The question is at which thickness of a film with (100) faces the work function of In (I4/mmm) reaches 3.87 eV, within 0.02 eV. We answer it with WC calculations in GPAW 26.7.0. Structural relaxation was done separately, with PBEsol, ahead of the calculations reported here. Only the settings 5, 6.7, 8.4 and 10.1 Å can be used here, so any value in between has to be judged from these runs.

Starting at 6.7 Å, we obtain 4.09 eV. Too high. One run is not enough to know which way to go, so the next run is at 8.4 Å. It gives 3.95 eV. Right direction, not far enough. At 10.1 Å, further along, we get 3.88 eV. That result is close enough to the target, and the search ends.

The runs described above are listed here in the order in which they were carried out.

| thickness (Å) | work function (eV) |
|---|---|
| 6.7 | 4.09 |
| 8.4 | 3.95 |
| 10.1 | 3.88 |